### Screening crystals of space group Cm for a target formation energy

Using MACE 0.3.16 with MACE-MPA-0, 14 crystals of space group Cm are screened one at a time for a formation energy of -1.96 eV/atom, within 0.10 eV/atom. For each candidate, the mean nearest-neighbour distance is already known from earlier calculations:

| candidate | mean nearest-neighbour distance (Å) |
|---|---|
| Rb6AlGaO6 | 2.249 |
| TaNbP2 | 2.508 |
| SiO2 | 1.620 |
| Sc3Al3In2N8 | 2.096 |
| Ga2In3As3N2 | 2.233 |
| Zr3NbWMoN6 | 2.225 |
| AlGa2BP4 | 2.201 |
| AlGaIn2SbAs3 | 2.575 |
| Zn3Cd5S8 | 2.441 |
| Ta4Nb2O15 | 1.949 |
| Ta3NbN4O4 | 1.964 |
| Al4Ga4As5PN2 | 2.163 |
| Zn4Cd2Te3S3 | 2.495 |
| MgZn2CuO4 | 1.979 |

Guided by earlier results for crystals of space group Cm, where a larger mean nearest-neighbour distance mostly came with a higher formation energy, the search picks candidates accordingly.

1. Run 1: Ga2In3As3N2, with -0.09 eV/atom.
2. That is too high, so a crystal with a smaller mean nearest-neighbour distance is next: SiO2, with a mean nearest-neighbour distance of 1.620 Å. It gives -2.97 eV/atom.
3. A straight line through the last two results puts the target at a mean nearest-neighbour distance of about 1.835 Å. Of the remaining candidates, Ta4Nb2O15 comes nearest (1.949 Å), and it gives -2.87 eV/atom.
4. The value is below target. A larger mean nearest-neighbour distance should help, so AlGa2BP4 (mean nearest-neighbour distance 2.201 Å) was run next and gives -0.29 eV/atom.
5. Linear estimate from the last two results: a mean nearest-neighbour distance of about 2.038 Å. The closest candidate left is Sc3Al3In2N8, at 2.096 Å, which yields -1.02 eV/atom.
6. From the last two results, a linear estimate calls for a mean nearest-neighbour distance of roughly 1.961 Å. Next is Ta3NbN4O4, with 1.964 Å, returning -1.96 eV/atom.

The crystal meets the requirement, so no further candidates are checked. Total: six runs.